The target is a volume per atom of 6.74 Å³ for AlB5N6 (Cm), within 0.02 Å³. We calculate with GFN1-xTB in tblite 0.8.0 to locate the pressure that gives it. Runs are available at 0, 4, 8 and 16 GPa and at no other setting.

The first run, at 0 GPa, gives 6.77 Å³. It is known that pressure lowers the volume per atom. As the present result is too high, the search continues with 8 GPa and finds 6.60 Å³.

Because 0 GPa and 8 GPa give values on either side of the target, we calculate at 4 GPa, between them. It gives 6.68 Å³. No available setting meets the tolerance. The neighbouring settings 0 GPa and 4 GPa bracket the target of 6.74 Å³, yet both miss it. Of the two, 0 GPa comes closest at 6.77 Å³. Linear interpolation places the target at about 1.3 GPa.